For CdS (zinc blende), which biaxial strain in the (001) plane gives a volume per atom of 26.21 Å³, within 0.03 Å³? We answer this with calculations in GPAW 26.7.0, using PBE. A run may be requested at 0, +1.5, +3 and +4.5 %, but not at any other setting.

At +4.5 %, the starting point, the result is 26.41 Å³. The current value is too high. It is known that stretching a crystal usually gives it more volume, so the appropriate next step is +3 %, for which the value is 26.29 Å³. A linear estimate from the last two runs puts the target at roughly +2.0 %. We therefore run at +1.5 %, the closest available setting, and obtain 26.12 Å³. The search ends without a setting that fits. Between +1.5 % and +3 %, which sit next to each other among the available settings, the results bracket 26.21 Å³ but both miss the tolerance. The nearer one is +3 %, giving 26.29 Å³, and a straight-line estimate places the target at about +2.3 %.